At what biaxial strain in the (0001) plane does the density of MnBi2Te4 (R-3m) reach 7.610 g/cm³, within 0.020 g/cm³? Calculations with rev-vdW-DF2 in VASP 6.6.1 were used to find out. Bear in mind that we can only look at -3, -1.5, 0, +1.5 and +3 %, since those are the settings for which runs can be done here.

At 0 %, the starting point, the result is 7.394 g/cm³.

The value so far is too low. Since stretching a crystal usually lowers its density, the next setting to try is -3 %, which gives 7.622 g/cm³.

That is close enough to the target of 7.610 g/cm³, and the search ends.